**Matching a chosen effective electron mass within crystals that contain zinc**

Of 12 crystals that contain zinc, one is sought whose effective electron mass is 0.47 mₑ, within 0.01 mₑ. Runs use r2SCAN in VASP, one candidate after another.

The band gap of every candidate is already known from earlier calculations. The values are these.

```
candidate,structure,band gap (eV)
ZnAgAsO4,I-4,1.387
ZnBe2Br6,C222,4.255
MgZn3Cd4O8,P1,0.663
MgZnCd2Te4,Cm,1.621
ZnHgSnTe3,Cm,0.849
ZnGa4CdO8,F-43m,2.626
Sr3ZnO4,Cmmm,2.475
ZnCd2O3,Cmc2_1,0.336
Mg3Zn2CdO6,Cm,2.051
Zn6TeS5,C2,2.184
Zn2Cd4Se5S,P3m1,1.158
HfZnO3,R3c,4.250
```

For crystals that contain zinc, earlier results link a larger band gap with a larger effective electron mass in most cases. That trend steers the choice of candidate.

1. First candidate: HfZnO3. It gives 0.41 mₑ.
2. Too low. The next candidate should have a larger band gap, so ZnBe2Br6 (4.255 eV) is tried. It gives 0.47 mₑ.

This is the crystal that was looked for, so the search ends here.